Using LAK in VASP, we calculate the band gap of 10 crystals of four elements one at a time until one comes to 4.67 eV, within 0.20 eV.

For each candidate, the formation energy is available from previous calculations and is listed below.

| candidate | formation energy (eV/atom) |
|---|---|
| BaZnPF (P4/nmm) | -2.15 |
| Li8AlGa3Rh4 (P-43m) | -0.49 |
| Zr2NbCN2 (Imm2) | -1.38 |
| Cs4SnPb3Br12 (Im-3m) | -1.62 |
| Ga4SbAs2P (P-42m) | -0.41 |
| TaW2CN2 (P3m1) | -0.41 |
| AlIn3As2P2 (Pmm2) | -0.49 |
| La2MgSiO6 (R-3) | -3.48 |
| La2ZnSiO6 (R-3) | -3.18 |
| Sr2YFeO6 (Fm-3m) | -2.75 |

Within crystals of four elements, earlier results show the formation energies and band gaps mostly moving in opposite directions, with a higher formation energy usually meaning a smaller band gap. This is what guides our choice. Cs4SnPb3Br12 goes first, with a band gap of 1.95 eV. That is too low, so next comes a crystal with a lower formation energy: La2MgSiO6, whose formation energy is -3.48 eV/atom. It gives 4.55 eV. The value agrees with the target within the tolerance, and the search is complete after two runs.